Among 13 crystals that contain bromine, which reaches a band gap of 1.97 eV to within 0.20 eV? Calculations with ABINIT 10.8.3 at the G0W0@LDA level, one crystal at a time, decide it. Relaxation of the structures was done earlier with r2SCAN.

The known mean atomic mass of each candidate:

```
candidate,structure,mean atomic mass (u)
NaBr,rock salt,51
LiBrO3,R3m,27
CaTlBr3,cubic perovskite,97
CsSnBr3,cubic perovskite,98
AgBr,rock salt,94
CsGeBrCl2,Cm,71
CsPbI2Br,P4/mmm,135
KBr,CsCl type,60
CaBr2,rutile,67
NaCaBr3,cubic perovskite,61
RbBr,rock salt,83
CsGeBr3,R3m,89
CsGeBr2Cl,Cm,80
```

Among crystals that contain bromine, a higher mean atomic mass has mostly gone with a smaller band gap in earlier results. The choice follows this.

For CsGeBr3, the first candidate, the result is 2.29 eV. Too high. Next is AgBr, with the higher mean atomic mass of 94 u, giving 1.89 eV. That is within tolerance. This crystal is the one looked for, and the search ends.